Here the question is at what pressure the density of AlGaNi6 (P4/mmm) comes to 8.30 g/cm³ within 0.01 g/cm³, and it is answered by PET-OMat-S calculations run in UPET 0.3.1. Only the settings 0, 1.5, 3 and 4.5 GPa were accessible in the calculations.

The search begins at 4.5 GPa, where the result is 8.42 g/cm³. So far the result is too high, and pressure raises the density. The search therefore moves to 1.5 GPa, where the value is 8.30 g/cm³. This lies within the tolerance, so the search ends here.